The question addressed here is what strain along [100] under uniaxial stress gives HfTi2N3 (Immm) a density of 8.31 g/cm³, within 0.01 g/cm³. It is answered by a sequence of PET-OMat-S calculations in UPET. Calculations are available only at the following settings: -2.4, -1.2, 0, +1.2 and +2.4 %.

The initial setting is -1.2 %, and the corresponding result is 8.46 g/cm³.
So far the result is too high. It is known that stretching a crystal usually lowers its density. The search therefore moves to 0 %, which yields 8.41 g/cm³.
The straight line defined by the last two runs meets the target at approximately +2.4 %. The next run is therefore made at +2.4 %, the nearest available setting, giving 8.31 g/cm³.
The deviation from the target is within the tolerance, and the search stops here.